### Screening crystals of three elements for a chosen band gap

With PBEsol in FLEUR, the band gap of 15 crystals of three elements is calculated in turn to find one within 0.20 eV of 5.48 eV. Relaxation of the structures was done separately, with r2SCAN. The table lists the known mean atomic mass of every candidate.

```
candidate                  mean atomic mass (u)
K2CuSb (Cmcm)                                66
Al6WO12 (R-3)                                28
LaInAg2 (Heusler)                           117
BaLiF3 (cubic perovskite)                    40
ZrHfO4 (R-3m)                                56
Cd3TeS2 (Cmc2_1)                             88
Al3InN4 (Cm)                                 31
In3Ni2Au (Cmmm)                             110
TiWN2 (Imm2)                                 65
AlHO2 (Pa-3)                                 15
Ga4Co3Ir (Im-3m)                             81
LaNbO4 (P-4m2)                               49
Mg2TlCd (F-43m)                              91
SrGeS3 (cubic perovskite)                    51
Ba2NF (R-3m)                                 77
```

Among crystals of three elements, a higher mean atomic mass mostly goes with lower values of band gap, according to earlier results. The search uses this.

Calculated first, Al6WO12 gives 3.12 eV.

That is too low, so a crystal with a lower mean atomic mass comes next: AlHO2, with 15 u. It gives 5.50 eV.

This crystal is the one looked for, found after two runs.